## Finding the biaxial strain in the (001) plane that gives Ga2O3 (C2/m) a chosen volume per atom

Calculations with LDA in CP2K 2026.2 are used to find the biaxial strain in the (001) plane at which Ga2O3 (C2/m) has a volume per atom of 10.681 Å³. A deviation of up to 0.030 Å³ is accepted. A run can be set up at -2, -1, 0, +1 and +2 %, but not at any other setting.

A first run at +1 % gives 10.531 Å³.

The current result is too low, and stretching a crystal usually gives it more volume. The search therefore continues with +2 %, which gives 10.676 Å³.

That lies within the tolerance around the target of 10.681 Å³. The search stops here.